The aim is to find the pressure at which the change in volume per atom of Ta2NbVN4 (P3m1) reaches -1.1 %, within 0.1 %. This is determined by calculations with r2SCAN in VASP. Calculations are available only at the following settings: 1.5, 3, 4.5 and 6 GPa.

An initial calculation at 1.5 GPa yields -0.6 %. At the extreme setting used first, the computed value is too high. The remaining settings lie on a single side, and 3 GPa is taken next. It gives -1.2 %. This result is within the tolerance, and the search ends after two runs.